Tuning the density of Nb5VN6 (P-6m2) through the biaxial strain in the (11-20) plane

The aim is to find the biaxial strain in the (11-20) plane at which the density of Nb5VN6 (P-6m2) reaches 8.102 g/cm³, within 0.020 g/cm³. Calculations with PET-OMAD-S in UPET are used to answer this. Only the settings -2, -1, 0, +1 and +2 % were available for the runs.

At 0 %, the first calculation gives a value of 8.199 g/cm³. At this point the result is too high. It is known that stretching a crystal usually lowers its density. This points the search toward +1 %, where the value is 8.093 g/cm³. Since this falls within the tolerance, the search is finished.